The question considered is which of 13 crystals of space group P2/m reaches a mean nearest-neighbour distance of 2.690 Å, with a tolerance of 0.030 Å. The mean nearest-neighbour distance is computed candidate by candidate, with PBEsol in VASP 6.6.1.

For every candidate, the mean atomic mass is available in advance, as shown here.

```
candidate   mean atomic mass (u)
Fe2NiPt                     91.4
Pt3SnTe8                   143.7
MnCoNi2                     57.8
TiNbV2O8                    30.9
CrMoSb4                    105.8
NiAgAu2Sn4                 129.4
SrFeCuO3                    42.5
Y4S3O3                      50.0
RbY2AgF8                    43.6
GaAlAs2                     61.6
Ag3AuSn4                   124.4
Al2CuRh                     55.1
Al5Cu2Ru3                   56.5
```

In earlier results for crystals of space group P2/m, the mean nearest-neighbour distance was mostly larger when the mean atomic mass was higher. This tendency is used to select among the candidates.

The first candidate is SrFeCuO3, with a mean nearest-neighbour distance of 1.934 Å.

Since the result is below target, Pt3SnTe8 is chosen for its higher mean atomic mass of 143.7 u. It gives 2.724 Å.

The straight line through the two most recent results reaches the target at a mean atomic mass of about 139.3 u. NiAgAu2Sn4, whose mean atomic mass of 129.4 u is nearest, yields 2.675 Å.

As the result falls within the tolerance, this crystal is the one the search was for.